### Searching crystals that contain selenium for a wanted density

Suppose we want a crystal with a density of 6.251 g/cm³, give or take 0.200 g/cm³, among 10 crystals that contain selenium. We calculate the density of the candidates one by one with PBEsol, using ABINIT 10.8.3. The table below gives the known mean atomic mass of each candidate.

```
candidate    structure  mean atomic mass (u)
InSe              C2/m                 96.90
SnSe2        CdI2 type                 92.22
Mg5Se               Cm                 33.42
MnSe         rock salt                 66.95
CdSe       zinc blende                 95.69
VSe2         CdI2 type                 69.63
PdTeSe            P3m1                104.33
PtTeSe            P3m1                133.88
PtSe2        CdI2 type                117.67
TiSeS             P3m1                 52.97
```

To choose among the candidates, we relied on a trend seen in earlier results for crystals that contain selenium: a higher mean atomic mass mostly goes with a higher density.

Our first choice is Mg5Se, with a calculated density of 2.464 g/cm³.

We need to bring the value up, so the next crystal should have a higher mean atomic mass. We pick SnSe2 (92.22 u) and get 5.845 g/cm³.

If the result changes linearly with the mean atomic mass through the last two points, the target lies at about 99.28 u. We therefore take InSe, whose mean atomic mass of 96.90 u is the closest left, and get 6.335 g/cm³.

That matches the target of 6.251 g/cm³, and so this crystal is the one sought. The search took three runs in total.